This section seeks the biaxial strain in the (110) plane at which TaFePb2O6 (P4/mmm) attains a maximum atomic spin moment of 2.97 μB, to within 0.04 μB, using PBEsol as implemented in VASP 6.6.1. Calculations are available only at -3.6, -2.4, -1.2 and 0 %, so the answer can be given only in terms of these settings.

The first setting tried is 0 %, which gives 3.25 μB. The opening run used a setting at the limit of the range, and its value turned out to be too high. This left only one side of the range open, so the search moved on to -1.2 %, where the value was 2.96 μB. The result is thus within the tolerance, which concludes the search after two runs.